The aim here is to find the strain along [001] under uniaxial stress at which Fe2Co3Pt3 (P-4m2) has a mean nearest-neighbour distance of 2.602 Å, to within 0.001 Å, using MACE-MPA-0 in MACE. The calculations are limited to a fixed set of settings, namely -2.4, -1.2, 0, +1.2 and +2.4 %.

The first run, at 0 %, gives 2.610 Å. It is well established that stretching a crystal usually moves its atoms apart. With the current value too high, the sensible next choice is −1.2 %, and it yields 2.605 Å. A straight line through the last two runs reaches the target at about −1.9 %. The nearest available setting is −2.4 %, which gives 2.602 Å. This meets the tolerance, and the search ends here, having taken three runs in total.